Locating a crystal with a set effective hole mass among crystals of four elements

Among 13 crystals of four elements, an effective hole mass of 0.572 mₑ, within 0.080 mₑ, is sought. Each candidate is calculated in turn with PBE in Quantum ESPRESSO 7.5. The structures used here were relaxed with PBEsol in advance. The band gap of each candidate, known from earlier calculations, is listed below.

| candidate | band gap (eV) |
|---|---|
| AlGaSbAs (R3m) | 0.43 |
| Ga2InBiO6 (P-3m1) | 0.95 |
| BaHfIn2O6 (P4/mmm) | 1.06 |
| ScAl2InO6 (R3) | 3.52 |
| Ga2Tl2SeS3 (Pma2) | 0.52 |
| Al2GaInO6 (P-3m1) | 2.74 |
| Al2GaInSb4 (Pmm2) | 0.51 |
| Al2GaIn3N6 (P31m) | 0.80 |
| LaTa2AgO7 (I-4m2) | 1.28 |
| RbNaLi2Se4 (P-6m2) | 0.67 |
| NaLiAl2Se4 (C222_1) | 2.62 |
| Y3Sc2InN6 (P2/m) | 0.57 |
| ZrSi4GeN8 (Pm) | 2.59 |

Among crystals of four elements, those with a larger band gap have mostly had a larger effective hole mass in earlier results, and the search uses this.

The search starts with Al2GaInSb4, which gives 0.092 mₑ. The result lies below the target, so LaTa2AgO7 is tried next, as its band gap is larger (1.28 eV). It gives 2.010 mₑ. Following a linear estimate, the target should lie at a band gap of about 0.70 eV. No remaining crystal is closer to this than RbNaLi2Se4, at 0.67 eV. Its result is 0.846 mₑ. Drawing a straight line through the two most recent results points to a band gap of roughly 0.53 eV. Among the candidates left, Ga2Tl2SeS3 lies closest, at 0.52 eV, and its calculation returned 0.576 mₑ. The result is within the tolerance. This crystal is the one sought, found after four runs.